At which strain along [0001] under uniaxial stress does the mean nearest-neighbour distance of ScInCdO4 (R3m) reach 2.1245 Å, within 0.0010 Å? Calculations with PBE in the unnamed code answer this. We are restricted to the settings -1.5, 0, +1.5 and +3 %, since these are the only ones for which calculations can be run.

At 0 %, the starting point, the result is 2.1319 Å. The value so far is too high. Since stretching a crystal usually moves its atoms apart, the next setting lies on the side that corrects this, and it is −1.5 %. It gives 2.1241 Å. This is close enough to the target, and no further run is needed.